This brief searches 11 crystals of space group R3m that contain sulfur for one whose minimum optical phonon frequency is 49 cm⁻¹, to within 3 cm⁻¹. Each candidate is calculated in turn with PBEsol, using SIESTA 5.4.2. The table lists the volume per atom of each candidate, taken from earlier calculations.

```
candidate  volume per atom (Å³)
ZnCd3SeS3                23.729
Cu3AsSe3S                20.895
NaCSN                    19.580
MgCd3SeS3                24.809
InCuTeS                  26.044
Zn2TeS                   24.020
LiBS2                    15.032
ScCdPS                   24.793
NaScTeS                  23.709
ZnAlAsS                  21.516
MgCdS2                   23.761
```

Earlier results for crystals of space group R3m that contain sulfur show that those with a larger volume per atom mostly have a lower minimum optical phonon frequency. This guides the choice of candidates.

First in line is NaScTeS, with a calculated value of 125 cm⁻¹. Since the value is too high, we turn to InCuTeS, with a larger volume per atom of 26.044 Å³. The result is 33 cm⁻¹. A linear estimate from the last two results places the target near a volume per atom of 25.638 Å³. The closest remaining candidate is MgCd3SeS3 (24.809 Å³), which yields 48 cm⁻¹. This crystal meets the target within the tolerance, which ends the search after three runs.